Using PBEsol in GPAW 26.7.0, I went through 11 crystals of space group R3m one at a time to find one with a minimum direct gap of 1.51 eV, allowing 0.10 eV.

For each candidate, the mean nearest-neighbour distance from earlier calculations is shown in the table.

| candidate | mean nearest-neighbour distance (Å) |
|---|---|
| Cs2GeI3Cl3 | 2.784 |
| Si2GeN4 | 1.852 |
| MgPbSe2 | 2.658 |
| Ba2HF3 | 2.670 |
| CaMgSO | 2.413 |
| Al2Ga2InAs5 | 2.475 |
| K4HgCS | 2.693 |
| ScAgS2 | 2.480 |
| ZnBeS2 | 2.155 |
| KBrO3 | 1.926 |
| K4BeAsP | 2.752 |

Among crystals of space group R3m, earlier results showed mean nearest-neighbour distance and minimum direct gap mostly moving in opposite directions: a larger mean nearest-neighbour distance usually meant a smaller minimum direct gap. This guided the choice.

The search began with CaMgSO, for which I got 2.09 eV. Too high, so I moved to a larger mean nearest-neighbour distance and tried ScAgS2, whose mean nearest-neighbour distance is 2.480 Å. The result was 1.80 eV. Since the value was too high, I went for MgPbSe2, with a larger mean nearest-neighbour distance of 2.658 Å. It came out at 1.57 eV. Since that was close enough to 1.51 eV, this crystal was the one sought.